This search looks for the biaxial strain in the (0001) plane at which the strain normal to the plane of CdHgTeS (P3m1) comes to −1.69 %, within 0.20 %, using PW91 in SIESTA. We can run calculations only at -2, -1, +1 and +2 %.

A first run at +1 % returns −0.89 %.

The value so far is too high. Since a crystal that is stretched in a plane usually gets thinner across it, the search moves to +2 %, which gives −1.73 %.

This value falls within the tolerance, and the search concludes.

Interpolated between the runs, exactly −1.69 % lies at roughly +1.95 %.